**The biaxial strain in its plane needed for a chosen density of states near the Fermi level in ReMoS4 (single layer)**

Target: a density of states near the Fermi level of 0.55 states/eV per atom for ReMoS4 (single layer), with a tolerance of 0.01 states/eV per atom. We vary the biaxial strain in its plane and calculate each case with PBE in VASP. The atoms sit where a prior PBEsol relaxation put them. The available runs are at -3, -1.5, 0, +1.5 and +3 % only.

We start at 0 % and get 0.50 states/eV per atom.

That is too low. One run does not tell us which way to go, so we try -3 % next and get 0.44 states/eV per atom.

A straight line through the last two runs reaches the target at about +2.5 %. The nearest available setting is +3 %, and it gives 0.58 states/eV per atom.

Fit a straight line to the last two results and the target lands at roughly +1.7 %. At +1.5 %, the nearest setting, we get 0.55 states/eV per atom.

That is inside the tolerance. No further runs are needed.